The question was at which pressure the maximum zone-centre phonon frequency without LO shift of C5F4 (P2_1/c) would reach 1693.3 cm⁻¹, within 0.6 cm⁻¹, and we answered it with r2SCAN+D3(BJ) calculations in the unnamed plane-wave code. Only the settings 0, 0.5, 1 and 1.5 GPa are admissible for the calculations.

We started at 0 GPa and got 1686.1 cm⁻¹. That first run, at the outermost setting, gave a value that was too low. Nothing lay past it, so we went the other way to 1 GPa, and the result was 1692.2 cm⁻¹. Since the last step had not gone far enough, we went on past it to 1.5 GPa. That gave 1695.0 cm⁻¹. We ran out of settings without a match. The neighbouring settings 1 GPa and 1.5 GPa bracketed 1693.3 cm⁻¹, yet both results missed the tolerance. Of the two, 1 GPa came closest, at 1692.2 cm⁻¹. Drawing a straight line between them put the target at roughly 1.20 GPa.

The runs we described are gathered here in the order in which we carried them out.

| pressure (GPa) | max. phonon at Γ, no LO shift (cm⁻¹) |
|---|---|
| 0 | 1686.1 |
| 1 | 1692.2 |
| 1.5 | 1695.0 |